For Fe3NiB2 (Fmm2), we ask which shear strain between [100] and [010] gives a mean nearest-neighbour distance of 2.1140 Å, with a tolerance of 0.0006 Å, and answer it with PBEsol runs in VASP 6.6.1. Runs can be performed at 0, +1.2, +2.4 and +3.6 %, but not at any intermediate setting.

At 0 %, the first result is 2.1181 Å. A value that is too high at an end setting leaves only one direction open. Moving that way, we try +1.2 % next and find 2.1138 Å. That result meets the target of 2.1140 Å within the tolerance, and we stop after two runs.